Target density for SiGe3O8 (Cmmm): search over biaxial strain in the (001) plane

The aim is to find the biaxial strain in the (001) plane at which SiGe3O8 (Cmmm) has a density of 5.63 g/cm³, to within 0.01 g/cm³. Calculations use rigid-ion Morse in LAMMPS 22 Jul 2025. Calculations can be done at 0, +0.5, +1 and +1.5 % only, which sets the resolution of the answer.

At 0 %, the first result is 5.66 g/cm³. The current result is too high, and stretching a crystal usually lowers its density. The search accordingly continues with +1 % and obtains 5.59 g/cm³. The straight line through the last two results meets the target at roughly +0.43 %. Running at the nearest setting, +0.5 %, gives 5.62 g/cm³. At +0.5 % the result, 5.62 g/cm³, is close enough to 5.63 g/cm³. That ends the search after three runs.